# Finding the share of N replaced by C that gives MgSiN2 (R3m) a chosen lattice parameter a

We look for the share of N replaced by C that gives MgSiN2 (R3m) a lattice parameter a of 3.0709 Å, to within 0.0010 Å. Each run is a PBEsol calculation in VASP. Each run must use one of the listed settings. These are 0, 7.14, 12.5 and 25 %.

We start at 0 %. The result is 3.0751 Å. At the end of the range, the first run gave a value that is too high. That leaves settings on one side only. Next is 12.5 %, which gives 3.0716 Å. That is close enough to 3.0709 Å. The search stops after two runs.